### TiNbGe2 (Cmmm): finding the pressure that gives the wanted lattice parameter c

Here we look for a pressure that brings the lattice parameter c of TiNbGe2 (Cmmm) to 7.66 Å. The tolerance is 0.01 Å. The runs use PBE in CP2K 2026.2. Pick from 0, 2.5, 5, 7.5 and 10 GPa. Those are the only settings we can run.

At 0 GPa, the first run gives 7.69 Å. The last value was too high. Since pressure usually shortens the lattice parameters, the right move is toward 2.5 GPa. The result there is 7.66 Å. That is within the tolerance, so the search stops here.